Finding the biaxial strain in the (0001) plane that gives CuScO2 (P6_3/mmc) the mean nearest-neighbour distance we want

The question here is simple: which biaxial strain in the (0001) plane gives CuScO2 (P6_3/mmc) a mean nearest-neighbour distance of 1.9154 Å, to within 0.0005 Å? We answer it step by step with rigid-ion Morse calculations in LAMMPS. We are limited to a fixed set of settings here, namely -1.6, -0.8, 0, +0.8 and +1.6 %, so no other values can be chosen.

At 0 %, the first run comes out at 1.9179 Å. With the value currently too high, we can use the fact that stretching a crystal usually moves its atoms apart. This points us to -1.6 %, which gives 1.9133 Å. If we draw a straight line through the last two results, it meets the target at roughly -0.87 %. We therefore run at -0.8 %, the closest available setting, and get 1.9156 Å. This is near enough to 1.9154 Å, so we stop after three runs.